At which strain along [1-100] under uniaxial stress does the minimum direct gap of Sc5Al3N8 (R-3m) reach 1.76 eV, within 0.02 eV? We answer this with a series of r2SCAN calculations in VASP. Runs were possible at -4.5, -3, -1.5 and 0 % and at no other settings, which limits the question to these points.

A first calculation at 0 % gives 1.96 eV. With the first run at a limit of the range and its value too high, the search could move in one direction only. It turned next to -1.5 %, and the result was 1.87 eV. The straight line through the two latest points crosses the target at about -3.3 %, and the nearest available setting, -3 %, yields 1.77 eV. This lies within the tolerance, so the search ends here.